Here we search for a minimum direct gap of 1.87 eV, within 0.10 eV, among 13 crystals of three elements. Candidates are calculated one at a time with LDA in SIESTA 5.4.2. From earlier calculations we already know the mean nearest-neighbour distance of every candidate. Here they are:

| candidate | structure | mean nearest-neighbour distance (Å) |
|---|---|---|
| Na3SbSe4 | I-43m | 2.710 |
| TlBiTe2 | R-3m | 3.179 |
| ZrIN | Pmmn | 2.394 |
| NaCaP | P-62m | 2.848 |
| Ga7As3P4 | R3m | 2.365 |
| ZrHfO4 | P-4m2 | 2.067 |
| HfSnS4 | P-3m1 | 2.546 |
| Cd2SeS | R3m | 2.527 |
| Al3InAs4 | P-43m | 2.477 |
| ScTaO4 | P2_1 | 1.997 |
| Ca4PI5 | I4/mmm | 2.922 |
| HfSnO4 | Cmmm | 2.060 |
| AlIn3O6 | R3 | 1.981 |

We pick candidates with one trend in mind. In earlier results for crystals of three elements, a larger mean nearest-neighbour distance mostly came with a smaller minimum direct gap.

1. Starting with Na3SbSe4, we get a minimum direct gap of 0.51 eV.
2. Since we are below the target, we move to a smaller mean nearest-neighbour distance and try Ga7As3P4, with a mean nearest-neighbour distance of 2.365 Å. This gives 1.16 eV.
3. Drawing a straight line through the last two points, we expect the target at a mean nearest-neighbour distance of about 1.988 Å. We pick AlIn3O6, whose mean nearest-neighbour distance of 1.981 Å is nearest, and get 1.89 eV.

This is within the tolerance, so this crystal is the one we were looking for.